### A search of crystals that contain carbon by density

The goal is to find which of 10 crystals that contain carbon has a density of 6.12 g/cm³, within 0.50 g/cm³. The density is calculated with r2SCAN in the unnamed plane-wave code, one candidate at a time.

The table below shows the known mean atomic mass of each candidate.

```
candidate,structure,mean atomic mass (u)
YbC,zinc blende,93
ScCrC2,P6_3/mmc,30
LaC,rock salt,75
WC,Amm2,98
CdSb2C,I-42d,92
SiC,Pmma,20
SiC2,P3m1,17
SiC,P6_3mc,20
WC,rock salt,98
WC,P-6m2,98
```

The choice of candidate follows earlier results. For crystals that contain carbon, the mean atomic mass and the density mostly rise together. For the first run, I chose WC (P-6m2). Its calculated density is 15.61 g/cm³. Since the value is too high, the search moves to a lower mean atomic mass. The next candidate is ScCrC2, with 30 u. It gives 4.91 g/cm³. The value lies below the target. A crystal with a higher mean atomic mass is therefore next. This is LaC, at 75 u. The result is 6.21 g/cm³. The target of 6.12 g/cm³ is met within the tolerance. The search over crystals took three runs.